The task is to find the pressure at which Rh (fcc) has a mean nearest-neighbour distance of 2.7025 Å, to within 0.0020 Å. The mean nearest-neighbour distance is calculated with CHGNet 0.3.0 in the chgnet package. Only the settings 0, 2.5, 5, 7.5 and 10 GPa are available for the runs, so the answer has to be one of these.

Starting at 0 GPa, we obtain 2.7202 Å. It is known that pressure usually brings the atoms closer together. Since the value so far is too high, this points the search toward 5 GPa, and that setting gives 2.7031 Å. The search is therefore complete after two runs, with the result within the tolerance.